The aim is to find the share of N replaced by C at which the density of ZrHf5N6 (C2/m) reaches 11.844 g/cm³, within 0.050 g/cm³. Calculations with PBEsol in SIESTA are used to answer this. Because the runs were restricted to 0, 33.3, 50, 83.3 and 100 %, intermediate settings are not considered here.

Starting at 0 %, the calculation returns 12.836 g/cm³. Because the opening run at the extreme end of the range already produced a value above the target, the search could move in one direction only. At 33.3 % the result was 12.470 g/cm³.

A linear estimate based on the last two results gives about 90 %. At 83.3 %, the nearest available setting, the value is 11.963 g/cm³. A straight line through the last two runs reaches the target at about 95 %. The nearest available setting is 100 %, which gives 11.822 g/cm³. This lies within the tolerance, and the search ends.